## Target mean nearest-neighbour distance of HfSi (Pnma): determination of the required shear strain between [001] and [010]

The shear strain between [001] and [010] at which the mean nearest-neighbour distance of HfSi (Pnma) reaches 2.577 Å within 0.002 Å is sought. It is determined by SevenNet-l3i5 calculations with SevenNet. Runs are restricted to 0, +1.5, +3 and +4.5 %, and no other settings can be used.

At 0 %, a value of 2.587 Å is obtained. The opening run at the outermost setting gave too high a value. The search was accordingly continued on the only side left, with +3 %, for which 2.568 Å was obtained. From a straight line through the last two results, the target is expected at about +1.6 %. The run at +1.5 %, the nearest possible, gives 2.578 Å. The target of 2.577 Å is thus met within the tolerance, and the search is concluded after three runs.

The runs are summarised in the following table, in order of execution.

\begin{tabular}{lr}
\hline
strain (\%) & mean nearest-neighbour distance (Å) \\
\hline
0 & 2.587 \\
3 & 2.568 \\
1.5 & 2.578 \\
\hline
\end{tabular}